Determination of the biaxial strain in the (110) plane that yields a prescribed volume per atom in ZnSe (zinc blende)

The aim is a volume per atom of 23.16 Å³ for ZnSe (zinc blende), with a tolerance of 0.04 Å³. The required biaxial strain in the (110) plane is located by a series of WC calculations in GPAW. The settings considered here are restricted to 0, +1, +2 and +3 %.

At +2 %, a value of 22.87 Å³ is obtained. It is known that stretching a crystal usually gives it more volume. With the current value too low, the calculation was therefore repeated at +3 %, which yielded 23.17 Å³.

The result is therefore sufficiently close to the target of 23.16 Å³, and no further runs were needed. Exactly 23.16 Å³ is estimated, by interpolation between the runs, to lie at about +2.97 %.